For Zn2TeSe (P-4m2), the strain along [110] under uniaxial stress was sought at which the volume per atom equals 26.655 Å³ to within 0.010 Å³, using VASP with PBE. Calculations are available only at -1, 0, +1 and +2 %.

The first setting tested was +1 %, giving 26.568 Å³. It is known that stretching a crystal usually gives it more volume. Because the current value is too low, +2 % was chosen next, and it yielded 26.653 Å³. The target of 26.655 Å³ is thereby met within the tolerance, and the search was stopped.